**Searching crystals of three elements for a wanted minimum direct gap**

Among 9 crystals of three elements, the task is to find one with a minimum direct gap of 1.464 eV, within 0.070 eV. Candidates were run with PBEsol0 in VASP, one by one. Be aware that the structures were not relaxed with the same method. The relaxation was done earlier with LDA.

The candidates are listed below together with their mean atomic mass, which was already available.

| candidate | structure | mean atomic mass (u) |
|---|---|---|
| Cd2TeSe | P-4m2 | 107.8 |
| Cd2TeSe | P3m1 | 107.8 |
| NaLi2Bi | Heusler | 61.5 |
| ZrGeO4 | P-4m2 | 38.0 |
| NaLi2Sb | Heusler | 39.7 |
| NaLi2As | Heusler | 27.9 |
| MgZnO2 | P-4m2 | 30.4 |
| HgZnTe2 | R3m | 130.3 |
| Cd2TeSe | R3m | 107.8 |

Earlier data on crystals of three elements point the way here. Those with a higher mean atomic mass mostly show a smaller minimum direct gap.

The first candidate is MgZnO2, whose minimum direct gap comes out at 4.419 eV. The result lies above the target. We therefore moved to a higher mean atomic mass and tried HgZnTe2 (130.3 u), which gives 1.442 eV. This crystal is the one we were looking for, so the search stops here.